Finding the biaxial strain in the (0001) plane for a target volume per atom in Zr3Hf2CN4 (R-3m)

This search concerns Zr3Hf2CN4 (R-3m) and its volume per atom. The target is 11.87 Å³, with a tolerance of 0.01 Å³. The setting to vary is the biaxial strain in the (0001) plane, and the runs use PBEsol in VASP. We can run calculations at the following settings only: -1, -0.5, 0, +0.5 and +1 %.

The search starts at 0 %. The result is 11.80 Å³.
The current value is too low. From physics, stretching a crystal usually gives it more volume. The search therefore moves to +0.5 %. This run gives 11.87 Å³.
That meets the target of 11.87 Å³. No further runs are needed.